## Finding a crystal with a chosen change in volume per atom among cadmium-doped crystals

We look for a change in volume per atom of 1.43 %, within 0.10 %, among 12 cadmium-doped crystals. The candidates are calculated one after the other with PBEsol, run in VASP. Before we begin, it helps to see what is known. Earlier calculations give the following distances to the site's neighbours for the candidates.

```
candidate   crystal structure                                                             defect  mean distance to neighbours (Å)
ZrAu2                  I4/mmm                                         Cd-doped, cell of 27 atoms                             2.92
KFeSe2                   C2/c                                         Cd-doped, cell of 32 atoms                             2.60
GaAl3As4                P-3m1                                         Cd-doped, cell of 32 atoms                             2.74
Zn4HgTe5                  I-4                                         Cd-doped, cell of 40 atoms                             2.80
KNbO3                     R3m                                         Cd-doped, cell of 35 atoms                             2.79
TiAl6W                   C2/m                                         Cd-doped, cell of 24 atoms                             2.83
Li3Al2GaO6               C2/m                                         Cd-doped, cell of 36 atoms                             2.16
Li3Mg2                   P3m1                                         Cd-doped, cell of 40 atoms                             3.03
Cu2ZnSnS4                 I-4  Cd-doped, +2% biaxial strain in the (001) plane, cell of 32 atoms                             2.52
LiAg2Br3                 Cmmm                                         Cd-doped, cell of 24 atoms                             2.89
Mg3Zn5S8                   Pm                                         Cd-doped, cell of 32 atoms                             2.50
AlGaAg2S4                 I-4                                         Cd-doped, cell of 40 atoms                             2.49
```

A trend from earlier results guides the choice. Among cadmium-doped crystals, those whose distance to the site's neighbours is larger mostly have a change in volume per atom that is smaller.

First in line is Cd-doped Cu2ZnSnS4. The calculated change in volume per atom is 2.24 %. Too high. To bring the value down, we move to a larger distance to the site's neighbours. The next candidate is Cd-doped KFeSe2 with 2.60 Å, and it gives 2.58 %. For Cd-doped KFeSe2 the value went the wrong way, although the rule of thumb said otherwise. The distance to the site's neighbours alone does not decide the outcome, and we continue. We are above the target, so the next crystal should have a larger distance to the site's neighbours. Cd-doped KNbO3 fits, with 2.79 Å, and gives −1.38 %. A linear estimate from the last two results points to a distance to the site's neighbours of about 2.66 Å. Among the remaining crystals, Cd-doped GaAl3As4 is closest at 2.74 Å, and it yields 1.37 %. This crystal meets the target of 1.43 %. The search took four runs.